**Shear strain between [0001] and [1-100] as a route to a target mean nearest-neighbour distance in AlBiO3 (R3c)**

Calculations with PET-OMAD-S in UPET 0.3.1 are used to find at which shear strain between [0001] and [1-100] the mean nearest-neighbour distance of AlBiO3 (R3c) comes to 1.9676 Å, within 0.0008 Å. Runs could be performed at 0, +1.8, +3.6 and +5.4 % and at no other settings.

At +3.6 %, the first run yields 1.9628 Å. A second run at +1.8 % is needed, because the value is too low and one run does not reveal which way to move. It gives 1.9679 Å. So +1.8 % is the answer, with a value of 1.9679 Å, found after two runs. For exactly 1.9676 Å, interpolation between the runs suggests about +1.91 %.